# Looking through crystals of four elements for a given minimum direct gap

The question is which of 14 crystals of four elements has a minimum direct gap of 3.00 eV, within 0.10 eV. I calculated the minimum direct gap for one candidate at a time, with LAK in VASP. The crystal structures had been relaxed beforehand with PBEsol, a different method from the one used here. For all candidates, the mean atomic mass is known beforehand:

| candidate | mean atomic mass (u) |
|---|---|
| Y2ScAlO6 (P4/mmm) | 34.57 |
| AuBiTe2O8 (P2) | 65.76 |
| BaHfAl2O6 (Imm2) | 46.58 |
| AlGaSbAs (R3m) | 73.35 |
| LaIn2SbO6 (P-3m1) | 58.63 |
| LiAgCO3 (Cc) | 29.14 |
| CaH12Br2O6 (P321) | 14.67 |
| MgZn2Se2S (I-4m2) | 57.51 |
| BaHfSO2 (P4/mmm) | 75.98 |
| TaVSb2O10 (Amm2) | 45.39 |
| BaZrPb2O7 (Imma) | 68.63 |
| YAl2GaN4 (P-42m) | 33.58 |
| Mg4ZrTiO8 (C2/m) | 26.02 |
| Ba2TaGaO6 (Fm-3m) | 62.13 |

Earlier results tell us something about crystals of four elements. When the mean atomic mass is higher, the minimum direct gap is mostly smaller. I relied on that.

AlGaSbAs came first. Its minimum direct gap is 1.11 eV. That is too low. So the next candidate has a lower mean atomic mass: BaHfAl2O6, at 46.58 u. It gives 4.53 eV. The last two results, on a straight line, reach the target at a mean atomic mass near 58.56 u. Among the candidates left, LaIn2SbO6 is nearest with 58.63 u. It comes out at 2.79 eV. The linear estimate from the last two results points to a mean atomic mass near 57.18 u. The closest remaining candidate is MgZn2Se2S, with 57.51 u. Its result is 3.02 eV. So this is the crystal that meets 3.00 eV.